### Biaxial strain in the (001) plane and the in-plane stress of CaLiN (Pnma)

Calculations with PET-OMat-S in UPET 0.3.1 are used to find the biaxial strain in the (001) plane at which CaLiN (Pnma) attains an in-plane stress of -2.990 GPa, to within 0.300 GPa. Runs can be carried out at -2, -1, +1 and +2 %, and at no other setting.

Starting at +1 %, the calculation returns 1.346 GPa.

It is known that more stretching needs more tensile stress. As the result so far is too high, the search moves to -2 %, where the value is -2.918 GPa. This is within the tolerance, and the search ends after two runs.